Finding the biaxial strain in the (10-10) plane at which SiC (P6_3mc) reaches a target isotopically pure lattice thermal conductivity at 300 K

At which biaxial strain in the (10-10) plane does the isotopically pure lattice thermal conductivity at 300 K of SiC (P6_3mc) come to 417.7 W/(m K), within 6.0 W/(m K)? This was determined from PBEsol calculations in GPAW. Only the settings -1, -0.5, 0, +0.5 and +1 % are accessible in the present set of runs.

At 0 %, the initial calculation yields 467.0 W/(m K).
Being too high, the result alone does not indicate the way to go, so we tried -0.5 % next and obtained 490.6 W/(m K).
At +1 %, the setting closest to the linear estimate of +1.04 %, the result is 400.1 W/(m K).
A straight line through the last two runs reaches the target at about +0.71 %. The nearest available setting, +0.5 %, gives 430.8 W/(m K).
The search ended without a match. Although the target of 417.7 W/(m K) falls between the results for +0.5 % and +1 %, which are adjacent settings, both lie outside the tolerance. Of the two, +0.5 % comes closest (430.8 W/(m K)). A straight line between them reaches the target at roughly +0.71 %.